Question: at which biaxial strain in the (001) plane does the density of Ga2Au (antifluorite) reach 9.424 g/cm³, within 0.009 g/cm³? I answer it with vdW-DF-C09 calculations in SIESTA 5.4.2. I can only run the calculations at -1.5, 0, +1.5 and +3 %.

The first setting I try is 0 %. Result: 9.562 g/cm³. The value so far is too high. Since stretching a crystal usually lowers its density, I moved to +1.5 %, which gives 9.492 g/cm³. Taking the last two points as a straight line puts the target at roughly +3.0 %, so I go to +3 %, the nearest setting. It gives 9.427 g/cm³. The result matches the target of 9.424 g/cm³ closely enough, so I end the search.